Finding the right strain along [010] under uniaxial stress for a target mean nearest-neighbour distance of BaSnS2 (P2_1/c)

For BaSnS2 (P2_1/c), which strain along [010] under uniaxial stress brings the mean nearest-neighbour distance to 2.6877 Å, give or take 0.0007 Å? We find out by running PBEsol in the unnamed plane-wave code. Calculations can be done at -1, 0, +1 and +2 % and at no other settings.

At 0 %, the first result is 2.6949 Å.

The current value is too high. From physics, stretching a crystal usually moves its atoms apart, so the search moves on to -1 %. The result is 2.6877 Å.

That meets the target, so we stop after two runs.